Density of Cu2AuSn3 (Cm) as a function of biaxial strain in the (001) plane

At which biaxial strain in the (001) plane does the density of Cu2AuSn3 (Cm) reach 9.62 g/cm³, within 0.01 g/cm³? Calculations with r2SCAN+D3(BJ) in the unnamed plane-wave code answer this. The runs are limited to -1.5, -0.75, 0, +0.75 and +1.5 %.

A run at 0 % comes first. It gives 9.55 g/cm³. The value so far is too low. We know that stretching a crystal usually lowers its density. This points to −1.5 % as the next setting. It gives 9.69 g/cm³. The last two runs, joined by a straight line, hit the target near −0.75 %. The closest available setting is −0.75 %, which gives 9.62 g/cm³. The tolerance is met, so the search ends. It took three runs in total.